### Searching crystals of four elements for a chosen formation energy

Among 8 crystals of four elements, we looked for one with a formation energy of -2.7867 eV/atom, allowing 0.1000 eV/atom, and evaluated the candidates one by one with PBEsol in GPAW.

We already had the mean atomic mass of each candidate, listed here.

```
candidate    structure  mean atomic mass (u)
Ba2Hf2P3Cl3      P-6m2                    83
BaSrZr2O6         Imm2                    50
MnFe2Ni2Pt3       Pmmm                   109
CaTi2PbO6          R3m                    44
HfTaNb2C4         C2/m                    74
MnRu2BiO6           R3                    56
Ga2In2SbAs3         Cm                    89
Mg2Ge3Sn3O8         Pm                    47
```

Among crystals of four elements, a higher mean atomic mass has mostly gone with a higher formation energy in earlier results, and this guides which candidate to try. A first calculation for Ba2Hf2P3Cl3 yields a formation energy of -1.4115 eV/atom. Since the result is too high, we chose MnRu2BiO6, whose mean atomic mass is lower at 56 u, and obtained -1.0170 eV/atom. The outcome for MnRu2BiO6 runs against the rule of thumb, showing that the mean atomic mass does not account for everything. The search continued. Since the result is too high, we chose CaTi2PbO6, whose mean atomic mass is lower at 44 u, and obtained -2.7582 eV/atom. The target, -2.7867 eV/atom, is thus matched within the tolerance, and the search ends with this crystal after three runs.